Target: a volume per atom of 16.336 Å³ for GdRu2Si2 (I4/mmm), within 0.010 Å³. Setting varied: biaxial strain in the (001) plane. Method: PBEsol in VASP. Only the settings -0.5, 0, +0.5 and +1 % can be used here, so any value in between has to be judged from these runs.

Starting at 0 %, we obtain 16.426 Å³. At this point the result is too high. It is known that stretching a crystal usually gives it more volume. Following that, the next run uses -0.5 %, and the value there is 16.337 Å³. This is acceptably close to the target of 16.336 Å³, so the search is complete.